# Matching a required surface energy within a set of films with (10-10) faces

This search looked for a crystal among 12 films with (10-10) faces whose surface energy was 0.745 J/m² to within 0.100 J/m². Each candidate was calculated separately with MACE-MPA-0 in MACE.

The following values of mean nearest-neighbour distance, one per candidate, came from earlier calculations.

```
candidate           crystal structure    film  mean nearest-neighbour distance (Å)
ZrHf2C3(10-10)                  P-3m1  11.4 Å                                 2.23
Cr2AlC(10-10)                P6_3/mmc   4.9 Å                                 2.12
MnBi(10-10)                 NiAs type   7.5 Å                                 2.80
WMo2(10-10)                 CdI2 type   7.6 Å                                 2.62
Ti2NbN3(10-10)                  P-3m1   7.8 Å                                 2.02
CrBe2(10-10)                 P6_3/mmc   7.3 Å                                 2.13
NiPtTe2(10-10)                  P-3m1   7.2 Å                                 2.64
CdPbTe2(10-10)                   R-3m   5.2 Å                                 2.90
ScAuGe(10-10)                  P6_3mc   3.7 Å                                 2.67
ScTe(10-10)                 NiAs type   7.0 Å                                 2.90
MnCdTe2(10-10)                  P-3m1  14.7 Å                                 2.90
Mg3Zn2CdTe6(10-10)               P31m   6.7 Å                                 2.69
```

The choice was guided by earlier results for films with (10-10) faces: in most of them, a larger mean nearest-neighbour distance came with a lower surface energy.

1. The first candidate was ScAuGe(10-10), with a surface energy of 1.221 J/m².
2. The result was above the target, so the next candidate had a larger mean nearest-neighbour distance. This was MnBi(10-10) (2.80 Å), which gave 0.703 J/m².

The tolerance was met with this crystal, and the search ended.